The aim was to find the biaxial strain in the (001) plane that brings the density of Sc2AlN3 (Immm) to 4.406 g/cm³, within 0.020 g/cm³. The calculations used r2SCAN in VASP. No setting other than -3, -1.5, 0, +1.5 and +3 % is accessible to the calculations.

The initial run at 0 % resulted in 4.198 g/cm³. So far the result is too low. It is known that stretching a crystal usually lowers its density. The search therefore moves to -3 %. There the value is 4.398 g/cm³. This lies within the tolerance of the target value. No further runs are needed.